# Crystals of three elements: selection by effective electron mass

Among 8 crystals of three elements, one with an effective electron mass of 0.092 mₑ (tolerance 0.020 mₑ) is sought. Candidates are calculated one by one using RPBE in the unnamed code.

The candidates and their band gaps, as obtained in earlier calculations, are listed here.

```
candidate  structure  band gap (eV)
GaAlP2          P3m1            1.5
Li8Se3O        Pm-3m            2.5
CaSO4          F-43m            4.8
Li8Te3O        Pm-3m            1.7
TaBC2         P6_3mc            0.3
Li8S3O         Pm-3m            3.1
GaAlAs2         P3m1            0.6
MgHfO3        I4/mcm            2.1
```

The choice of candidates follows a trend seen earlier for crystals of three elements. Where the band gap is larger, the effective electron mass is mostly larger as well.

1. Starting with Li8Se3O, the calculated effective electron mass is 0.417 mₑ.
2. Since the result is above target, TaBC2 is chosen for its smaller band gap of 0.3 eV. It gives 0.095 mₑ.

This is the crystal that was looked for, and the search ends.